Finding the biaxial strain in the (100) plane that gives Sn5SbAs6 (Cm) a target strain normal to the plane

This work finds, by PBE calculations with the unnamed code, the biaxial strain in the (100) plane for which the strain normal to the plane of Sn5SbAs6 (Cm) equals 1.0 % to within 0.1 %. Runs are available at -1, -0.5, +0.5 and +1 % and at no intermediate values.

We start at +1 % and obtain -0.9 %. The value so far is too low. Since a crystal that is stretched in a plane usually gets thinner across it, the next run uses +0.5 % and gives -0.5 %.

Following a straight line through the latest pair of runs points to roughly -1.38 %. The calculation at -1 % returns 1.0 %. This lies within the tolerance of the target, so the search ends after three runs.